Screening crystals that contain ruthenium for a target density of states near the Fermi level

The task is to find, among 13 crystals that contain ruthenium, a crystal with a density of states near the Fermi level of 0.274 states/eV per atom. The tolerance is 0.040 states/eV per atom. The calculations use BLYP in Quantum ESPRESSO 7.5, one candidate at a time. The geometries come from an earlier relaxation with PBEsol, a separate method. We know the mean atomic mass of each candidate in advance. The table shows these values.

| candidate | mean atomic mass (u) |
|---|---|
| CoRuSi2 (P4/mmm) | 54.0 |
| Ni2RuSi6 (P-3m1) | 43.0 |
| NbAl2Ru3 (P4/mmm) | 75.0 |
| CoRu (CsCl type) | 80.0 |
| MnGa2Ru (P4/mmm) | 73.9 |
| Ti2NbRu3 (P4/mmm) | 82.0 |
| AlAgPtRu2 (I4mm) | 106.4 |
| TiRu2MoN4 (P3m1) | 50.2 |
| Al3NiRhRu (P4mm) | 57.3 |
| Al4CoPtRu2 (P4/mmm) | 70.5 |
| Ta2NbRu3 (P4/mmm) | 126.3 |
| NiRu (P4/mmm) | 79.9 |
| CoRu (R-3m) | 80.0 |

Within crystals that contain ruthenium, crystals with a higher mean atomic mass mostly show a higher density of states near the Fermi level. This comes from earlier results. It guides which candidate we try. We start with Ti2NbRu3. The calculation gives 0.593 states/eV per atom. Since the result is too high, the next candidate has a lower mean atomic mass. It is Al4CoPtRu2, whose mean atomic mass is 70.5 u. The calculation gives 0.390 states/eV per atom. The last two results define a straight line. That line reaches the target at a mean atomic mass of about 63.9 u. Of the candidates left, Al3NiRhRu is nearest (57.3 u). It yields 0.271 states/eV per atom. The value meets the target of 0.274 states/eV per atom. The search ends with this crystal.